The aim here is to find the biaxial strain in the (001) plane at which CuRh2Se4 (spinel) has an in-plane stress of -1.251 GPa, within 0.200 GPa, using PBEsol calculations in VASP. No intermediate settings are available, as runs are limited to -1.6, -0.8, +0.8 and +1.6 %.

We start at -1.6 %, which gives -2.227 GPa. Because more stretching needs more tensile stress and the current value is too low, the workflow selects +0.8 % as the next setting. It returns 1.090 GPa.

A linear estimate from the last two results puts the target at roughly -0.89 %, so the next run is at -0.8 %. It gives -1.113 GPa. That is within the tolerance of the target value, and no further runs are needed.